Dependence of the Fermi velocity of TaNbC2 (R-3m) on strain along [11-20] under uniaxial stress

We sought the strain along [11-20] under uniaxial stress at which the Fermi velocity of TaNbC2 (R-3m) reaches 7.20 ×10⁵ m/s, within 0.02 ×10⁵ m/s, using PBE calculations in CP2K. Calculations are available only at 0, +1, +2 and +3 %.

The starting point was +1 %, which gave 7.42 ×10⁵ m/s. The result exceeded the target. A second run at +2 % was needed to see which way to move, and it gave 7.31 ×10⁵ m/s.

A linear estimate from the last two runs places the target near +3.0 %. We used the nearest available setting, +3 %, and obtained 7.19 ×10⁵ m/s. This meets the tolerance. In total, the search required three runs.